## Search over strain along [0001] under uniaxial stress for a set transverse strain in TaNbC (P3m1)

For TaNbC (P3m1), the question is which strain along [0001] under uniaxial stress gives a transverse strain of 0.4 %, to within 0.1 %. It is answered with PET-OMAD-S calculations in UPET. No settings other than -3, -1.5, +1.5 and +3 % are available for calculation.

A first run at -3 % yields 0.9 %.

So far the value is too high. It is known that a crystal that is stretched in one direction usually shrinks across it. Accordingly, -1.5 % is tried next and gives 0.4 %.

That meets the target of 0.4 % within the tolerance, and the search stops after two runs.